At what biaxial strain in the (0001) plane does CoNiCu2 (P3m1) reach a density of 8.902 g/cm³, to within 0.030 g/cm³? Calculations with EAM in LAMMPS can settle this. The choice is limited to -3, -2, -1 and 0 %, so any answer has to be one of those.

At 0 % the result is 8.822 g/cm³. At this point the result is too low. The physics helps here: stretching a crystal usually lowers its density. So −1 % is the sensible next step, and it returns 8.954 g/cm³. No setting hits the target. The neighbouring settings −1 % and 0 % give results on either side of 8.902 g/cm³, but neither is within the tolerance. The closer one is −1 %, with 8.954 g/cm³. A straight line between the two results reaches 8.902 g/cm³ at about −0.6 %.